My aim was to find a crystal among 12 crystals of three elements with an elastic constant C11 of 173.4 GPa, allowing a deviation of 10.0 GPa. Each candidate was calculated separately with PBE in VASP.

For each candidate, the mean nearest-neighbour distance is known from earlier calculations, as shown in the following table.

| candidate | structure | mean nearest-neighbour distance (Å) |
|---|---|---|
| ZrNbN2 | P4/mmm | 2.25 |
| CaPbS2 | P4/mmm | 2.94 |
| Al2CoCu | Heusler | 2.53 |
| Hg2TeS | R-3m | 2.89 |
| Ga7As2P5 | R3m | 2.39 |
| Mg2PCl | P3m1 | 2.51 |
| WSiC2 | P6_3mc | 1.94 |
| Ba2SnO4 | I4/mmm | 2.26 |
| In3BrCl2 | P-6m2 | 3.25 |
| Sc2BN3 | I4/mmm | 1.66 |
| Sc3GaN4 | Pm-3m | 2.24 |
| MgAl2As2 | R-3m | 2.58 |

My choice was guided by a trend in earlier results for crystals of three elements: those with a larger mean nearest-neighbour distance mostly have a lower elastic constant C11.

For MgAl2As2, the first candidate, I got an elastic constant C11 of 113.4 GPa. To bring the result up, I went to Ga7As2P5, which has a smaller mean nearest-neighbour distance (2.39 Å). Its result was 143.7 GPa. A straight line through the last two results puts the target at a mean nearest-neighbour distance of about 2.20 Å. Of the candidates left, Sc3GaN4 (2.24 Å) comes nearest, and it gave 351.2 GPa. Using the last two results for a linear estimate, I expected the target at a mean nearest-neighbour distance of about 2.37 Å. Among the remaining crystals, Ba2SnO4 with 2.26 Å was the nearest, and its result was 169.4 GPa. That meets the target of 173.4 GPa within the tolerance, so this is the crystal I wanted, found after four runs.